# A screen of crystals of space group P-3m1 by formation energy

This brief searches 9 crystals of space group P-3m1 for one whose formation energy is −1.2901 eV/atom, to within 0.1000 eV/atom. Each candidate is calculated in turn with PBEsol, using Quantum ESPRESSO.

Earlier calculations give the mean nearest-neighbour distance for every candidate, as shown in the table.

```
candidate   mean nearest-neighbour distance (Å)
MgZn2Au3                                   2.67
CoCuPd                                     2.55
Ti3Fe6Sn2C                                 2.29
Nb3CN2                                     2.19
HfMo3N4                                    2.17
TiV2MoN4                                   2.07
LaYAl2O6                                   1.94
SrPb2F6                                    2.51
In2PN                                      2.48
```

Earlier results indicate that, for crystals of space group P-3m1, the formation energy is mostly higher where the mean nearest-neighbour distance is larger. The choice of candidates follows this pattern. First in line is MgZn2Au3, with a calculated value of −0.3601 eV/atom. Since the value is too high, we turn to In2PN, with a smaller mean nearest-neighbour distance of 2.48 Å. The result is 0.3393 eV/atom. The result for In2PN moved away from the target, against the rule of thumb, so the mean nearest-neighbour distance does not account for everything. The search goes on. To bring the value down, the search moves to a smaller mean nearest-neighbour distance. With 2.17 Å, HfMo3N4 is chosen, and it gives −0.8351 eV/atom. Next comes TiV2MoN4, whose mean nearest-neighbour distance of 2.07 Å is closest to the linear estimate of 2.05 Å. Its result is −1.2497 eV/atom. The result is close enough to −1.2901 eV/atom, so this crystal is the one the search was looking for.